I ask which of 14 crystals that contain tungsten has a density of states near the Fermi level of 0.537 states/eV per atom, within 0.020 states/eV per atom, and calculate the density of states near the Fermi level for one candidate at a time with r2SCAN in GPAW.

The mean atomic mass of each candidate is already known and is listed below.

| candidate | structure | mean atomic mass (u) |
|---|---|---|
| HfWTe2Se2 | P2/m | 129 |
| NbWSi4 | C2/m | 65 |
| TaW3 | Ama2 | 183 |
| NbWSi2C4 | P3m1 | 48 |
| HfWC2 | R-3m | 97 |
| W4MoN5 | P-6m2 | 90 |
| RuWO5 | Amm2 | 52 |
| WO2 | I4_1/amd | 72 |
| Ta2NbW3 | Cmmm | 168 |
| TaW3 | Cu3Au type | 183 |
| Ti3WSi4 | Pmm2 | 55 |
| CoWPb2O6 | Fm-3m | 75 |
| HfNbWC3 | P3m1 | 82 |
| NbVW2Si5 | Cm | 72 |

The choice is guided by a trend seen earlier for crystals that contain tungsten. Where the mean atomic mass is higher, the density of states near the Fermi level is mostly higher as well. For TaW3 (Ama2), the first candidate, the result is 0.612 states/eV per atom. That is too high, so I turn to a crystal with a lower mean atomic mass: Ta2NbW3, whose mean atomic mass is 168 u. It gives 0.737 states/eV per atom. Contrary to the rule of thumb, Ta2NbW3 lands further from the target. The mean atomic mass evidently does not decide everything, and the search goes on. To bring the value down I take HfWTe2Se2, whose mean atomic mass of 129 u is lower. It yields 0.546 states/eV per atom. The search is complete after three runs, since this is the crystal sought.